Using Quantum ESPRESSO with PBEsol, the formation energy was computed candidate by candidate to find which of 11 crystals that contain zinc comes to -2.0392 eV/atom within 0.0700 eV/atom.

For reference, the table below lists the volume per atom of all candidates, taken from earlier calculations.

```
candidate,volume per atom (Å³)
MgZnO2 (C2/m),9.54
ZnAl2 (CdI2 type),15.56
ZnNi2O4 (spinel),9.70
MgZnO2 (Ima2),11.82
MgZn3HgS5 (R3m),20.96
HgZnTe2 (P6_3mc),31.26
Mg3Zn2CdTe6 (P3m1),31.67
ZnGa2SiO6 (P4/mmm),9.85
YZnGaO4 (R3m),12.23
Zn2CdHgS4 (P3m1),22.02
ZnAl4Ag2Pd (Amm2),15.61
```

The choice of candidates was guided by earlier results for crystals that contain zinc, in which those with a larger volume per atom mostly show a higher formation energy.

For ZnNi2O4, the first candidate, the result is -1.0377 eV/atom.

As the value is above the target, MgZnO2 (C2/m) is chosen next for its smaller volume per atom of 9.54 Å³, and it gives -2.0770 eV/atom.

This crystal is therefore the one sought, and the search ends here.